**Screening crystals that contain lithium for a chosen value of the electronic permittivity**

Calculations with PBE in VASP are used, one candidate at a time, to find which of 11 crystals that contain lithium has an electronic permittivity of 4.27 to within 0.20.

Listed in the following table is the minimum direct gap of each candidate, as obtained in earlier calculations.

| candidate | structure | minimum direct gap (eV) |
|---|---|---|
| LiTaO3 | cubic perovskite | 3.104 |
| NaLi2TiCuSe4 | P-42m | 1.857 |
| NaLiBrCl | R3m | 4.489 |
| Li2Se | antifluorite | 3.389 |
| Li8TiO6 | R-3 | 3.452 |
| Li4H3BrO3 | P2_1/m | 4.564 |
| KNaLi2Se2 | P4mm | 2.143 |
| LiTa2AgO6 | Cmmm | 1.650 |
| LiBeAs | P6_3/mmc | 1.843 |
| Li2Be2CS | P4mm | 2.041 |
| KLiTa2O6 | Pmm2 | 2.307 |

Within crystals that contain lithium, earlier results show that the electronic permittivity is mostly lower where the minimum direct gap is larger. This tendency guides the selection. With Li8TiO6 as the first candidate, the result is 3.76. To bring the value up, the next candidate is LiTaO3, whose minimum direct gap is smaller at 3.104 eV. The result is 5.24. A straight line through the last two results puts the target at a minimum direct gap of about 3.332 eV. Of the candidates left, Li2Se comes nearest at 3.389 eV, and it gives 4.35. This crystal is therefore the one that was sought.